Screening crystals of space group P-42m by lattice parameter a

The task is to find, among 10 crystals of space group P-42m, a crystal with a lattice parameter a of 5.33 Å, to within 0.04 Å. Each candidate is calculated separately with LDA in GPAW. The table below gives the mean atomic mass of each candidate, which is known in advance.

```
candidate	mean atomic mass (u)
Si6SnPb	61.8
In4SbAsP2	89.7
Ga4SbAs2P	72.7
Al4SbAs2P	51.3
Ag2HgI4	132.0
In4SbAs2P	95.2
Ca4SiI2Br2	66.9
Si14SnC	32.7
Y2ScAlN4	38.2
ZrHf2TiS8	62.7
```

For crystals of space group P-42m, earlier results suggest a pattern. Where the mean atomic mass is higher, the lattice parameter a is mostly larger as well. We let this guide the search. Our first calculation is for Ca4SiI2Br2. The lattice parameter a is 6.90 Å. The value is above the target. We therefore choose Si14SnC, which has a lower mean atomic mass of 32.7 u, and obtain 5.34 Å. We are now within the tolerance, so this is the crystal the search was meant to find.